### Adjustment of share of Ga replaced by In to set the lattice parameter c of AlGa3Sb4 (Amm2)

The lattice parameter c of AlGa3Sb4 (Amm2) was to be brought to 12.8363 Å, within 0.0300 Å, by choice of the share of Ga replaced by In. The runs used PET-MAD-S 1.6 in UPET. The set of settings was fixed in advance at 0, 33.3, 50, 83.3 and 100 %, so runs could be made at these values only.

The search began at 33.3 %, which gave 12.4973 Å.

The value was too low. With only one run, the direction was unknown, so a second run followed at 83.3 %, giving 12.8295 Å.

That met the target of 12.8363 Å within the tolerance, so the search stopped.